**Locating a wanted change in volume per atom among point defects in crystals that contain selenium**

To find a change in volume per atom of 1.85 %, within 0.10 %, among 9 point defects in crystals that contain selenium, we evaluate the candidates one at a time with r2SCAN in the unnamed plane-wave code.

Previous calculations fix the distance to the site's neighbours of every candidate. The table below gathers these results.

| candidate | crystal structure | defect | mean distance to neighbours (Å) |
|---|---|---|---|
| Ge2Se3S | C2 | 4.17% As | 2.4381 |
| Mg2GaCuSe4 | I-42m | I-doped, cell of 40 atoms | 2.8462 |
| ZnCdSeS | Pmm2 | P-doped, cell of 32 atoms | 2.4046 |
| GeSnSeS3 | C2/m | Br-doped, cell of 24 atoms | 2.8834 |
| Bi3SbSe3 | P2_1/m | As-doped, cell of 28 atoms | 2.9480 |
| BeCd5Se3S3 | P3m1 | Cl-doped, cell of 48 atoms | 2.7506 |
| CdCu2SnSe4 | I-42m | As-doped, cell of 32 atoms | 2.4669 |
| Ag2HgSiTe2Se2 | C2 | Zn-doped, cell of 32 atoms | 2.6446 |
| Ga2CuAsSe2 | I-4m2 | Br-doped, cell of 30 atoms | 2.6905 |

Earlier results indicate that, within point defects in crystals that contain selenium, the change in volume per atom is mostly larger where the distance to the site's neighbours is larger. This trend guides the selection.

For the first candidate, As-doped Bi3SbSe3, the calculation gives 2.18 %. Since the value is too high, the search moves to Br-doped GeSnSeS3, whose distance to the site's neighbours is smaller at 2.8834 Å. Its result is 1.81 %. This crystal fits the target of 1.85 %, and the search concludes after two runs in total.